Calculations with Quantum ESPRESSO 7.5 at the PBE+D3(BJ) level are employed to determine the strain along [010] under uniaxial stress at which the volume per atom of SiS2 (Ibam) equals 23.568 Å³ within 0.007 Å³. Because runs can be performed only at -2.25, -1.5, -0.75 and 0 %, the discussion that follows is confined to these settings.

A calculation at 0 % provides the starting value of 23.626 Å³. The result so far was too high, and since stretching a crystal usually gives it more volume, the next run used −1.5 %, which gave 23.555 Å³.

The target lies between the results at −1.5 % and 0 %, so the next run is made at −0.75 %, in between, and gives 23.590 Å³. No available setting satisfies the target of 23.568 Å³. The results for the adjacent settings −1.5 % and −0.75 % lie on either side of it without coming within the tolerance, and the nearer of them, −1.5 %, gives 23.555 Å³. Interpolating linearly between the two suggests that the target would be reached at about −1.22 %.